Worked exercise: setting the volume per atom of NaTiSeS (Pmm2) through the biaxial strain in the (001) plane

Task: find the biaxial strain in the (001) plane that gave NaTiSeS (Pmm2) a volume per atom of 25.234 Å³, to within 0.030 Å³. The calculations were done with LDA in GPAW 26.7.0. Only 0, +1, +2 and +3 % were open to calculation, so the answer had to be chosen from among these values.

The first run, at 0 %, gave 24.640 Å³. Given a value that was too low, and given that stretching a crystal usually gives it more volume, the search moved to +1 %. The calculation returned 24.845 Å³. The linear estimate from the last two runs was about +2.9 %. The closest setting available was +3 %, and it gave 25.225 Å³. The value was within the tolerance of the target, which ended the search.

The table below lists every run described above, in the order in which it was carried out.

<table>
<tr><th>strain (%)</th><th>volume per atom (Å³)</th></tr>
<tr><td>0</td><td>24.640</td></tr>
<tr><td>1</td><td>24.845</td></tr>
<tr><td>3</td><td>25.225</td></tr>
</table>